Which biaxial strain in the (100) plane brings the strain normal to the plane of In2Si2O7 (C2/m) to 2.87 % within 0.30 %? LDA runs in GPAW 26.7.0 decide it. The settings are limited to -3, -1.5, +1.5 and +3 %.

Start at +3 %, giving -2.86 %. Value too low. Because a crystal that is stretched in a plane usually gets thinner across it, the search moves to +1.5 %. Result: -1.42 %. A straight line through the last two results points to about -3.0 %. -3 % is the nearest setting and gives 2.77 %. This is within tolerance, and the search ends after three runs.